Looking for the pressure that gives Si5Ge3 (P-43m) a volume per atom of 20.54 Å³ (within 0.02 Å³). Using PBEsol in VASP. We can compute at 0, 0.5, 1, 1.5 and 2 GPa and at no other settings.

Initial setting 0 GPa. Got 20.93 Å³. 0.5 GPa is next, because pressure lowers the volume per atom and the value so far is too high. It gives 20.81 Å³. By a straight line through the last two points, the target lies at about 1.62 GPa. The run at 1.5 GPa, the closest setting available, gives 20.58 Å³. Step helped, but too small. Continued to 2 GPa. Value: 20.47 Å³. No setting meets the target. The target of 20.54 Å³ lies between the results for 1.5 GPa and 2 GPa. Neither result is within the tolerance. The closest is 1.5 GPa, with 20.58 Å³. A straight line between the two results reaches 20.54 Å³ at about 1.68 GPa.